Searching point defects in crystals that contain germanium for a target maximum gap near the Fermi level

Goal: find, among 12 point defects in crystals that contain germanium, a crystal whose maximum gap near the Fermi level is 2.466 eV within 0.040 eV. Calculations use r2SCAN in GPAW 26.7.0, one candidate at a time. Known distances to the site's neighbours of the candidates, taken from earlier calculations:

| candidate | crystal structure | defect | mean distance to neighbours (Å) |
|---|---|---|---|
| Si4Ge3 | Cm | 12.5% P | 2.38 |
| SiGe4 | C2/m | 16.7% Ga | 2.43 |
| Si3Ge | Pmma | Ga-doped, cell of 32 atoms | 2.41 |
| MgZnGeO4 | Imma | Au-doped, cell of 28 atoms | 2.28 |
| SiGe | R-3m | Sn-doped, cell of 32 atoms | 2.55 |
| SiGe3O8 | P2/m | 12.5% F | 2.21 |
| Si2GeN4 | P2_1/m | C-doped, cell of 28 atoms | 1.82 |
| SiGe7 | P3m1 | Al-doped, cell of 32 atoms | 2.45 |
| Si3Ge3N8 | C2 | Sb-doped, cell of 28 atoms | 2.07 |
| SiGe6 | R-3m | Sb-doped, cell of 42 atoms | 2.63 |
| Si5Ge2 | Imm2 | As-doped, cell of 28 atoms | 2.43 |
| Cu2HgGeS4 | I-42m | Au-doped, cell of 32 atoms | 2.50 |

Among point defects in crystals that contain germanium, a larger distance to the site's neighbours has mostly gone with a smaller maximum gap near the Fermi level in earlier results, so the choice is made with that in mind.

1. A first calculation on Ga-doped Si3Ge returns 0.468 eV.
2. Too low. Next is C-doped Si2GeN4, which has a smaller distance to the site's neighbours (1.82 Å), giving 2.454 eV.

Close enough to 2.466 eV. This crystal is the one, found after two runs.